The lattice parameter a of ZrHfCN (P4/mmm) should come to 3.2339 Å, within 0.0009 Å. I search over the pressure, with PBEsol in VASP. The available settings are 0, 1.5, 3 and 4.5 GPa, and nothing in between.

I begin with 0 GPa and get 3.2407 Å.
So far the result is too high. I know that pressure usually shortens the lattice parameters. That points to 1.5 GPa, and there I got 3.2345 Å.
That meets the target of 3.2339 Å, and I end the search.